# Finding the biaxial strain in the (001) plane that gives Ga2AsCl (Pmn2_1) a chosen minimum direct gap

The aim here is a minimum direct gap of 1.818 eV for Ga2AsCl (Pmn2_1), to within 0.030 eV, by adjusting the biaxial strain in the (001) plane. Each trial is a calculation with HSE06@PBE in GPAW. The crystal structures used here had been relaxed beforehand with a different method, PBEsol. Only the following settings can be computed: -2, -1, 0, +1 and +2 %.

At 0 %, the starting point, the result is 1.663 eV. The value is below the target, but from one run we cannot yet tell which way the setting should change. A second run at -1 % gives 1.812 eV. With this, the target of 1.818 eV is met within the tolerance, and no further runs are needed.